**Search over biaxial strain in the (001) plane for a target in-plane stress in HgH4C4N2Cl2 (C2/m)**

For HgH4C4N2Cl2 (C2/m), runs with PBE+D3(BJ) in VASP 6.6.1 search for the biaxial strain in the (001) plane that brings the in-plane stress to 0.279 GPa, within 0.050 GPa. At settings other than -1.6, -0.8, +0.8 and +1.6 %, no runs can be done.

With -1.6 % as the starting point, the value is -0.513 GPa.

The value so far is too low. Since more stretching needs more tensile stress, the next run moves to -0.8 %, which gives -0.245 GPa.

A straight line through the last two runs reaches the target at about +0.76 %. The nearest available setting, +0.8 %, gives 0.245 GPa.

This falls within the tolerance, so the search for 0.279 GPa ends with three runs.